The aim is to find the pressure giving Y2O3 (P-3m1) a minimum direct gap of 6.3 eV, accurate to 0.1 eV. Each run is a G0W0@PBE calculation in VASP. The crystal structures were relaxed beforehand with PBE. We can run calculations at 0, 2.5, 5 and 10 GPa and at no other settings.

The first run, at 0 GPa, gives 5.8 eV.
With the first run at the end of the available range and its result too low, the search can only move one way. Next is 2.5 GPa, which gives 5.9 eV.
A straight line through the last two runs reaches the target at about 12.5 GPa. The nearest available setting is 10 GPa, which gives 6.3 eV.
The run at 10 GPa gives 6.3 eV, which meets the target, so the search ends here after three runs.